Among 11 crystals that contain boron, the aim is one with a minimum direct gap of 2.795 eV, give or take 0.070 eV. The minimum direct gap is calculated with SCAN in VASP 6.6.1 for one candidate after another. Structural relaxation was done beforehand, with rev-vdW-DF2. Known values of mean atomic mass for all candidates are collected below.

```
candidate	structure	mean atomic mass (u)
AlBN2	P-6m2	16.45
BSbN2	P-3m1	40.15
AlBN2	Pmma	16.45
InB7N8	Cmm2	18.91
AlB2N3	R-3c	15.10
AlBN2	P3m1	16.45
AlB7N8	Amm2	13.42
B6PN5	P-62m	13.82
BN	P-6m2	12.41
In2B3N5	Fmm2	33.21
BN	P6_3/mmc	12.41
```

For crystals that contain boron, earlier calculations suggest that the minimum direct gap is mostly smaller when the mean atomic mass is higher. The choice of candidates follows that trend.

1. First up is BN (P6_3/mmc), with a result of 4.028 eV.
2. Above the target, then. Next in line is AlBN2 (P-6m2), chosen for its higher mean atomic mass of 16.45 u, and it gives 2.769 eV.

That matches the target of 2.795 eV, so this crystal is the one sought.